**Ti3Se5S (single layer): mean nearest-neighbour distance against biaxial strain in its plane**

At what biaxial strain in its plane does the mean nearest-neighbour distance of Ti3Se5S (single layer) reach 2.425 Å, within 0.001 Å? To be settled by GFN1-xTB calculations in tblite 0.8.0. The available settings are 0, +0.5, +1 and +1.5 %. No runs are possible between or beyond them.

Run 1, at 0 %, gives 2.417 Å. As the value is too low and stretching a crystal usually moves its atoms apart, the search moves to +1 %. This gives 2.425 Å. Inside the tolerance, so search finished. Total: two runs.